To establish the strain along [001] under uniaxial stress that gives SrC2 (I4/mmm) a mean nearest-neighbour distance of 1.7787 Å (tolerance 0.0020 Å), a series of PET-OMat-S calculations was performed with UPET. Runs are available at 0, +1, +2 and +3 % and at no other settings.

The search started at +3 %, where the value obtained was 1.8015 Å.

The current result was too high, and given that stretching a crystal usually moves its atoms apart, the appropriate next setting was +1 %. This run returned 1.7781 Å. The result is within the tolerance, and no further runs were needed. In total the search took two runs.